# Screening crystals that contain nitrogen for one particular minimum direct gap

Here are 10 crystals that contain nitrogen. We want one whose minimum direct gap comes to 2.048 eV, within 0.100 eV. Candidates are calculated one after another with LDA in CP2K.

Each candidate's mean nearest-neighbour distance is already known from past calculations. The table gathers them in one place.

| candidate | mean nearest-neighbour distance (Å) |
|---|---|
| Mg4SbNCl2 (I-4m2) | 2.40 |
| YN (P6_3/mmc) | 2.28 |
| ScAlGaN3 (Imm2) | 2.05 |
| ZnCN2 (I-42d) | 1.41 |
| AlGaB2N4 (Amm2) | 1.68 |
| Al3BN4 (Cm) | 1.72 |
| YSc3InN5 (R3m) | 2.26 |
| GaInN2 (Cm) | 1.99 |
| ScInN2 (P3m1) | 2.10 |
| Al2GaN3 (I4/mmm) | 2.01 |

Earlier results for crystals that contain nitrogen show a pattern. Those with a larger mean nearest-neighbour distance mostly have a smaller minimum direct gap. That helps steer the search.

First up is YN, with a result of 0.745 eV.

The result is too low. The next pick is Al2GaN3, with a smaller mean nearest-neighbour distance of 2.01 Å. It returns 3.437 eV.

A straight line through the last two results puts the target at a mean nearest-neighbour distance of about 2.15 Å. Of the candidates left, ScInN2 comes nearest, at 2.10 Å. It gives 1.565 eV.

Following a straight line through the last two points leads to a mean nearest-neighbour distance of about 2.08 Å. Among the remaining crystals, ScAlGaN3 is closest, at 2.05 Å. It yields 1.984 eV.

That result is close enough to the target of 2.048 eV. The search ends with this crystal.